For PtTe2 (single layer), we search for the share of Te replaced by S that brings the electron affinity to 4.36 eV. A result within 0.02 eV counts as a match. The method is PBE, and the program is GPAW. Only the following settings are possible for the runs: 0, 50, 75 and 100 %.

We start at 0 %. The result is 4.04 eV.

The search started at one end of the range, and the result was too low. That leaves only the settings on one side. I chose 50 % for the next run. The result was 4.36 eV.

So the target of 4.36 eV is met within the tolerance. It took two runs.